## Mean nearest-neighbour distance of Cs2O (R-3m) as a function of thickness of a film with (11-20) faces

We seek the thickness of a film with (11-20) faces at which Cs2O (R-3m) has a mean nearest-neighbour distance of 2.7128 Å, to within 0.0050 Å. The mean nearest-neighbour distance is calculated with r2SCAN using VASP 6.6.1. Consider only 6.2, 10.3, 14.4 and 18.6 Å, since runs at any other setting are not possible here.

We begin at 14.4 Å and obtain 2.7475 Å. The value is above the target, and a single point gives no direction. We therefore try 6.2 Å, which gives 2.6585 Å. The results at 6.2 Å and 14.4 Å bracket the target. A run at 10.3 Å follows and gives 2.7099 Å. The tolerance is satisfied, and the search is complete.